### Share of Na replaced by K and the volume per atom of Na3Sb (P6_3/mmc)

The share of Na replaced by K required for Na3Sb (P6_3/mmc) to have a volume per atom of 40.8 Å³, within a tolerance of 0.7 Å³, is found through a series of r2SCAN calculations in VASP. Calculations are available only at the settings 0, 16.7, 66.7, 83.3 and 100 %.

A first calculation at 0 % yields 29.0 Å³.

The value from the first run, made at the end of the available range, is too low. The search accordingly moves to the settings that remain on one side, beginning with 66.7 %, which gives 38.9 Å³.

The last two runs, joined by a straight line, point to roughly 80 %. At 83.3 %, the closest setting that can be used, the result is 41.1 Å³.

With the result inside the tolerance, the search is complete after three runs.